For CaF2 (fluorite), we look for the thickness of a film with (311) faces at which the mean nearest-neighbour distance comes to 2.285 Å, allowing 0.006 Å either way. We use r2SCAN in the unnamed plane-wave code for each calculation. Only the settings 6.5, 11.4, 16.3 and 21.2 Å can be used for the runs, so we have to pick from this list.

Our first run is at 6.5 Å. It gives 2.166 Å.

Here is what we know so far: the first run used the end of the range, and its value is too low. The remaining settings all lie on one side of it. Trying 16.3 Å next, we get 2.267 Å.

The last step went the right way but not far enough, so we go further, to 21.2 Å. This gives 2.287 Å.

This result is within the tolerance, and we are done after three runs.